## Searching among crystals of space group P4mm for a crystal with a chosen volume per atom

Among 11 crystals of space group P4mm, one with a volume per atom of 23.3 Å³ within 0.9 Å³ is sought. The calculations use PBE in VASP 6.6.1, one candidate at a time. Known values of mean atomic mass for the candidates are collected below.

```
candidate,mean atomic mass (u)
Be3Te2Se,60.20
ZrAl3B3N,27.33
Mg2CdO3,34.84
InCu3O3,50.49
ZrSnSe3,89.37
Hf2H5,51.72
Na3TlC,57.07
Be2WN3,40.65
K2AlRu4,72.78
NbSnSe4,87.92
AlB2P3,23.59
```

Guiding the choice is a rule from earlier results for crystals of space group P4mm: a higher mean atomic mass mostly comes with a larger volume per atom.

The search begins with Mg2CdO3, which gives 15.7 Å³. The value lies below the target. A candidate with a higher mean atomic mass is needed. Hf2H5, at 51.72 u, gives 8.3 Å³. That is further from the target than before, so the mean atomic mass of Hf2H5 did not predict it well. The search continues. Since the result is too low, ZrSnSe3 is chosen next for its higher mean atomic mass of 89.37 u, and it gives 31.2 Å³. Next, K2AlRu4 is chosen, since its mean atomic mass of 72.78 u lies nearest to the 76.38 u given by a straight line through the last two results. It gives 22.6 Å³. The search is complete after four runs, since this crystal meets the target.